# Electron affinity of AlGaO3 (R-3) as a function of thickness of a film with (0001) faces

For AlGaO3 (R-3), the thickness of a film with (0001) faces is sought that gives an electron affinity of 2.43 eV to within 0.02 eV. Each setting is evaluated with HSE06@PBE in GPAW 26.7.0. The geometries come from an earlier relaxation with PBEsol. Runs can be carried out at 4.4, 8.8, 13.3 and 17.7 Å, and at no other settings.

The first run, at 4.4 Å, gives 2.64 eV. Because the opening run at the extreme end of the range already produced a value above the target, the search could move in one direction only. At 13.3 Å the result was 2.37 eV. With the target enclosed by the values at 4.4 Å and 13.3 Å, a run at the intermediate setting 8.8 Å follows. The result is 2.44 eV. This lies within the tolerance, and the search ends.